The task is to find a crystal with a band gap of 7.2 eV, within 0.2 eV, among 9 crystals of space group P4_2/mnm. Calculations run one by one with LDA in GPAW. Relaxation of the structures preceded these runs and used PBEsol. Candidates and their known mean atomic mass:

| candidate | mean atomic mass (u) |
|---|---|
| TaO2 | 71 |
| TiO2 | 27 |
| HfO2 | 70 |
| LuNi4P2 | 67 |
| SiO2 | 20 |
| LuPt4P2 | 145 |
| BeO | 13 |
| GeO2 | 35 |
| Ga3Co | 67 |

Known trend for crystals of space group P4_2/mnm: as mean atomic mass rises, band gap mostly falls. The choice of candidates follows this.

1. Starting candidate: TaO2, with 0.0 eV.
2. The value is too low, so the search moves to a lower mean atomic mass. BeO has 13 u, and its result is 7.2 eV.

This is the crystal that was looked for. The search ends here.